For Y2Sc2Ga2InN7 (Imm2), the biaxial strain in the (010) plane giving a minimum direct gap of 1.653 eV within 0.010 eV is located by calculations with r2SCAN in VASP 6.6.1. Calculations are available only at the following settings: -1, 0, +1 and +2 %.

Starting at 0 %, the calculation returns 1.621 eV.

This is below the target, and a single run does not show which way to go, so a second run is made at -1 %. It gives 1.646 eV.

This lies within the tolerance of the target value, and the search ends here.